At what biaxial strain in the (0001) plane does the density of LiBiO3 (R-3c) equal 6.909 g/cm³ to within 0.020 g/cm³? This is determined by PBE calculations in Quantum ESPRESSO. The set of permitted settings is restricted to -2, -1, 0, +1 and +2 %.

A first calculation at 0 % returns 7.067 g/cm³. Present result: too high. Relevant relation: stretching a crystal usually lowers its density. Next setting: +1 %. Result at +1 %: 6.988 g/cm³. The linear estimate based on the last two runs is +2.0 %. At +2 %, the nearest setting available, the result is 6.911 g/cm³. The deviation from 6.909 g/cm³ is within the tolerance. The search is complete after three runs.